The target is a mean nearest-neighbour distance of 2.3015 Å for AlAgS2 (I-42d), with a tolerance of 0.0010 Å. The setting varied is the pressure. Each run uses MACE-MPA-0+D3(BJ) in MACE. Calculations are available only at 0, 1, 2 and 3 GPa.

A first calculation at 0 GPa yields 2.3276 Å.

A result that is too high calls for a change of setting. The change is chosen because pressure usually brings the atoms closer together. 2 GPa is taken next. It yields 2.3095 Å.

A linear estimate gives about 2.9 GPa. The run is made at 3 GPa, as close as the settings allow. The result is 2.3014 Å.

The target of 2.3015 Å is reached within the tolerance. The search ends after three runs.

The following table repeats the runs from the text. Their order matches the order in which they were made.

```
pressure (GPa)  mean nearest-neighbour distance (Å)
0                                            2.3276
2                                            2.3095
3                                            2.3014
```